This search uses HSE06@PBE in GPAW 26.7.0 to find the strain along [0001] under uniaxial stress at which SiO2 (P3_221) reaches a minimum direct gap of 7.995 eV within 0.005 eV. Before these calculations, the structures had been relaxed with another method, PBEsol. The available settings are -2, -1, 0, +1 and +2 %. Any answer therefore has to be one of these values.

To start, we try 0 %, which gives 7.971 eV. The result lies below the target, but from a single run the right direction is unknown. A run at -1 % gives 7.992 eV. That is close enough to the target of 7.995 eV, and no further runs were needed. In total the search took two runs.